Find the biaxial strain in the (10-10) plane for which the Fermi velocity of AuPd (R-3m) is 5.09 ×10⁵ m/s, to within 0.01 ×10⁵ m/s. The Fermi velocity comes from PBE calculations in ABINIT 10.8.3. The crystal structures were relaxed beforehand with PBEsol, a different method from the one used here. The available settings are -1.5, -1, -0.5 and 0 %. There are no runs at any other setting.

We start at 0 %. That gives 5.23 ×10⁵ m/s.

We started at one end of the settings and landed too high. So the search continues on the only side left, with -1 %, giving 5.14 ×10⁵ m/s.

A straight line through the last two runs reaches the target at about -1.56 %. The nearest available setting is -1.5 %, which gives 5.08 ×10⁵ m/s.

That is within the tolerance, so the search stops here.